Among 11 crystals of space group C2/m, one with a mean nearest-neighbour distance of 2.529 Å, within 0.040 Å, is sought. The mean nearest-neighbour distance is calculated for one candidate at a time at the WC level with SIESTA 5.4.2. The mean atomic mass of each candidate, known beforehand, is listed below.

<table>
<tr><th>candidate</th><th>mean atomic mass (u)</th></tr>
<tr><td>Cs2PbSe3</td><td>118.3</td></tr>
<tr><td>Ba4TiSnO8</td><td>60.3</td></tr>
<tr><td>TiVN2</td><td>31.7</td></tr>
<tr><td>NaSc2AgO4</td><td>35.6</td></tr>
<tr><td>Mn3Zn2O8</td><td>32.6</td></tr>
<tr><td>Cu5Pt</td><td>85.5</td></tr>
<tr><td>Ba4ZrSnO8</td><td>63.4</td></tr>
<tr><td>KNbO3</td><td>36.0</td></tr>
<tr><td>Li2AgF3</td><td>29.8</td></tr>
<tr><td>Ba4HfSnO8</td><td>69.6</td></tr>
<tr><td>In2Au3Bi</td><td>171.6</td></tr>
</table>

For crystals of space group C2/m, it is known from earlier results that the mean nearest-neighbour distance is mostly larger where the mean atomic mass is higher. This relation is applied when candidates are chosen. The search begins with Mn3Zn2O8, for which a mean nearest-neighbour distance of 1.889 Å is calculated. The result lies below the target, and the next candidate is therefore Cu5Pt, whose mean atomic mass is higher at 85.5 u. A value of 2.509 Å is obtained. The target of 2.529 Å is thus met by this crystal, and no further candidates were examined.